This section searches 13 crystals that contain gallium for a Debye temperature of 815.8 K, with a tolerance of 20.0 K. Each candidate is calculated in turn with PBEsol using VASP 6.6.1. The volume per atom of the candidates, as obtained in earlier calculations, is summarised in the following table.

```
candidate	structure	volume per atom (Å³)
YAl2Ga2InN6	C2	12.62
Ga5InAs6	P3m1	23.60
Al2GaInSb4	P-42m	30.37
AlGaIn3As5	R3m	26.01
Y2GaInN4	P2/m	12.63
Sc2GaN3	P-3m1	10.60
ScGa2Cu3O6	C2/m	11.50
ScAlGaN3	P3m1	9.65
AlGa4N5	I-4	11.18
YGaO3	P6_3/mmc	12.28
Ga3B3As5N	P31m	15.90
Sc3GaH12	R-3m	15.85
AlGa2PN2	P3m1	13.67
```

For crystals that contain gallium, earlier results indicate that the volume per atom and the Debye temperature mostly move in opposite directions: a larger volume per atom tends to accompany a smaller value of Debye temperature. The choice of candidates follows this.

1. Starting with YAl2Ga2InN6, the Debye temperature is found to be 496.4 K.
2. Too low a value calls for a smaller volume per atom, so ScAlGaN3 (9.65 Å³) follows. It gives 807.2 K.

This crystal matches the target 815.8 K, so the search stops here after two runs.